We are looking among 13 films that contain silicon for one with an ionisation energy of 5.137 eV, give or take 0.100 eV. Each candidate is calculated separately with PBE+D3(BJ) in GPAW. The crystal structures were relaxed beforehand with PBE, a different method from the one used here. We already have the band gap for all candidates from earlier calculations. Here they are.

| candidate | crystal structure | film | band gap (eV) |
|---|---|---|---|
| SiGeN2O(010) | Cc | 8.6 Å | 2.307 |
| Cd2Si2BiAs3(11-20) | – | 8 Å, Bi at the surface | 0.245 |
| Cd2Si2SbAs3(11-20) | – | 8 Å, Sb at the surface | 0.259 |
| SiO2(0001) | – | 7 Å, O at the surface | 3.607 |
| SiGeO4(110) | C222_1 | 10.2 Å | 3.961 |
| Si2SO3(0001) | – | 7 Å, S at the surface | 2.935 |
| CdSiAs2(11-20) | – | 8 Å, As at the surface | 0.355 |
| ZnSiN2(11-20) | R-3m | 5.7 Å | 1.135 |
| Cd2Si2As3P(11-20) | – | 8 Å, P at the surface | 0.404 |
| SiS2(110) | I-42d | 12.0 Å | 2.465 |
| SiPb(11-20) | wurtzite | 4.4 Å | 0.499 |
| SiC(110) | zinc blende | 10.8 Å, H-capped | 1.812 |
| Si2SeO3(0001) | – | 7 Å, Se at the surface | 2.484 |

In earlier results for films that contain silicon, the ionisation energy was mostly higher where the band gap was larger. This tells us which candidate to try next. For Si2SeO3(0001), the first candidate, the ionisation energy is 6.092 eV. Since that is too high, we choose SiC(110), with a smaller band gap of 1.812 eV, and obtain 5.077 eV. This is the crystal we were after, found after two runs.